Finding a crystal with a given minimum direct gap among crystals that contain germanium

The question was which of 16 crystals that contain germanium has a minimum direct gap of 1.2 eV, within 0.1 eV. The minimum direct gap was calculated with r2SCAN in VASP 6.6.1, for one candidate at a time. All structures used here had first been relaxed with PBEsol.

Known values of the mean atomic mass for all candidates are listed below.

| candidate | structure | mean atomic mass (u) |
|---|---|---|
| Ge5Te4S | Cm | 90.56 |
| ZrSiGe2O8 | C2/m | 32.71 |
| MgAl2GeN4 | I-4 | 25.87 |
| GeO2 | Fddd | 34.88 |
| Zr3GeO8 | Pmm2 | 39.52 |
| Sc2GeTe3Se | Imm2 | 89.19 |
| SiGe2SnO8 | P2/m | 35.00 |
| Hf2TiGeO8 | P2/m | 50.46 |
| HfSiGe2O8 | P3m1 | 39.99 |
| Ti2GeSnO6 | Fm-3m | 38.31 |
| SiGeP2O | Cc | 35.73 |
| ZrHfGe2O6 | Pmm2 | 51.10 |
| V4Co4SiGe3 | P-43m | 57.12 |
| SiGe2Sn | P-4m2 | 73.01 |
| SiGeSn2 | R3m | 84.53 |
| Y3Ge6N11 | P4bm | 42.83 |

The candidates were chosen with the help of earlier results for crystals that contain germanium, in which a higher mean atomic mass mostly goes together with a smaller minimum direct gap.

First, SiGeSn2 was calculated, with a result of 0.2 eV. Too low, so the search moved to a lower mean atomic mass, choosing V4Co4SiGe3 at 57.12 u. It gave 1.2 eV. The tolerance is met, so this is the crystal that was being looked for.